## Matching a target maximum instantaneous d-shell moment among crystals of two elements

The question was which of 11 crystals of two elements had a maximum instantaneous d-shell moment of 2.742 μB, within 0.050 μB. The maximum instantaneous d-shell moment was calculated for one candidate at a time with PBEsol+DMFT in w2dynamics 1.1.5 on the bands of Quantum ESPRESSO 7.5. Before these calculations, all structures had been relaxed with r2SCAN. DMFT describes the paramagnet at 600 K. The following table lists the maximum lasting d-shell moment of every candidate, as obtained in earlier calculations.

| candidate | max. lasting moment of a d shell (μB) |
|---|---|
| Nb4Al3 (P6/mmm) | 0.2 |
| GaFe3 (Cu3Au type) | 1.8 |
| TiTa (CsCl type) | 0.3 |
| Ti2Cu (I4/mmm) | 0.1 |
| VPt2 (Immm) | 0.3 |
| TaNi3 (I4/mmm) | 0.0 |
| TiC (WC type) | 0.0 |
| TiSn (NiAs type) | 0.1 |
| AlNi4 (I4/m) | 0.2 |
| Mn3Si (Fm-3m) | 2.2 |
| NbSi (Cmcm) | 0.1 |

The search was guided by a trend seen earlier for crystals of two elements: where the maximum lasting d-shell moment was larger, the maximum instantaneous d-shell moment was mostly larger as well.

For the first candidate, Ti2Cu, the result was 1.671 μB. Since the value fell short of the target, the next candidate was Mn3Si, with a larger maximum lasting d-shell moment of 2.2 μB. Its result was 2.712 μB. This was the crystal sought, and the search ended after two runs.